**Looking through crystals with the rock-salt structure to match a required lattice parameter a**

The task was to find which of 10 crystals with the rock-salt structure had a lattice parameter a of 5.19 Å, within 0.09 Å. The lattice parameter a was calculated with PBEsol+D3 in GPAW 26.7.0 for one candidate at a time. The table below gives the mean atomic mass of every candidate, which was known before the search.

```
candidate,mean atomic mass (u)
AgCl,72
LiF,13
ZrS,62
LiH,4
ZrC,52
TiC,30
NiO,37
KI,83
HfC,95
CsH,67
```

The choice was guided by earlier results for crystals with the rock-salt structure, in which a higher mean atomic mass was mostly found together with a larger lattice parameter a.

The search began with CsH. Its lattice parameter a came out as 6.17 Å.

Since the result was above the target, I moved to a lower mean atomic mass and took NiO (37 u). This gave 4.13 Å.

A straight line through the last two results put the target at a mean atomic mass of about 53 u. Of the remaining candidates, ZrC came closest, with 52 u, and it gave 4.64 Å.

This was too low, so a crystal with a higher mean atomic mass was chosen next: ZrS, whose mean atomic mass was 62 u. It gave 5.13 Å.

This matched the target of 5.19 Å, and the search was stopped.